### Search for a given minimum direct gap in crystals that contain gallium

One candidate at a time, LAK runs in VASP look for a crystal among 17 crystals that contain gallium with a minimum direct gap of 0.9 eV, within 0.2 eV. All crystal structures had been relaxed with another method, PBEsol, before these runs. Below, the mean atomic mass of each candidate, known in advance.

```
candidate              mean atomic mass (u)
GaAs (R-3m)                           72.32
LiHf2GaO6 (Pmm2)                      52.96
Sr2TaGaO6 (I4/m)                      52.19
ScAlGa2N4 (R3m)                       33.43
AlGa2As3 (P3m1)                       65.20
Al3Ga3In2N8 (Pm)                      39.49
AlGa2N3 (C2/c)                        34.74
Al2GaInO6 (Cm)                        33.45
GaInO3 (R3)                           46.51
GaBAs2 (R3m)                          57.59
GaInN2 (P-4m2)                        53.14
Ba3TaGa3Si2O14 (P321)                 47.06
AlGaInN3 (P3m1)                       42.26
GaInN2 (Pmc2_1)                       53.14
Ga2InSb2P (I-4m2)                     88.13
YSc2GaN4 (I-4m2)                      38.07
Sc2GaN3 (Immm)                        33.61
```

Earlier results for crystals that contain gallium show that a higher mean atomic mass mostly goes with a smaller minimum direct gap, which guides the choice.

1. Starting with ScAlGa2N4, the calculated minimum direct gap is 2.7 eV.
2. The result is too high. Next comes GaInN2 (P-4m2), whose mean atomic mass is higher (53.14 u). It gives 1.0 eV.

That matches the target of 0.9 eV, so this is the crystal sought, found after two runs.